The pressure is varied until the density of MgZrAl2O6 (R32) equals 4.60 g/cm³ to within 0.01 g/cm³. Each run is a calculation with PBE in VASP. Runs can be carried out at 0, 1.5, 3, 4.5 and 6 GPa only.

At 0 GPa, the starting point, the calculation returns 4.56 g/cm³. With the value too low, the relation that pressure raises the density determines the side on which to continue. The run at 3 GPa returns 4.63 g/cm³. A linear estimate based on the last two results places the target near 1.7 GPa. The run is made at the closest available setting, 1.5 GPa, and yields 4.59 g/cm³. This is sufficiently close to 4.60 g/cm³, and the search concludes at this point.